We seek, among 14 crystals of space group Pmmm, a crystal with a formation energy of -0.6738 eV/atom. A deviation of 0.0900 eV/atom is accepted. Each candidate is calculated separately with PBE, using Quantum ESPRESSO 7.5. We begin with known results. Earlier calculations provide the mean nearest-neighbour distance of each candidate, as listed below.

| candidate | mean nearest-neighbour distance (Å) |
|---|---|
| Zr2TiGeO8 | 1.99 |
| Ta5VC6 | 2.20 |
| HfTiSiGe | 2.70 |
| Ba2LaNi3O7 | 2.12 |
| ZnAlCuSb2 | 2.69 |
| FeCoNiPt | 2.58 |
| HfSi2SnO8 | 1.90 |
| TiAl | 2.83 |
| VMn3O8 | 1.90 |
| W3SO12 | 1.80 |
| NbCoRuMo | 2.70 |
| Hf2SiGe | 2.73 |
| ZrHfTi2N4 | 2.20 |
| Ir2RuWO8 | 1.98 |

Earlier results for crystals of space group Pmmm show a pattern. Those with a larger mean nearest-neighbour distance mostly have a higher formation energy. This guides the choice of candidates. A first calculation, for Zr2TiGeO8, gives a formation energy of -2.7925 eV/atom. The result lies below the target. We therefore turn to a crystal with a larger mean nearest-neighbour distance: TiAl, at 2.83 Å. Its value is -0.2010 eV/atom. A straight line through the two latest results suggests a mean nearest-neighbour distance of about 2.68 Å. Since ZnAlCuSb2 lies nearest, at 2.69 Å, it is calculated next. The value is 0.2270 eV/atom. This result for ZnAlCuSb2 runs against the rule of thumb. Other factors besides the mean nearest-neighbour distance play a part. The search proceeds. To bring the value down toward the target, we try a smaller mean nearest-neighbour distance. Ta5VC6, at 2.20 Å, gives -0.6196 eV/atom. This crystal meets the requirement, and the search ends.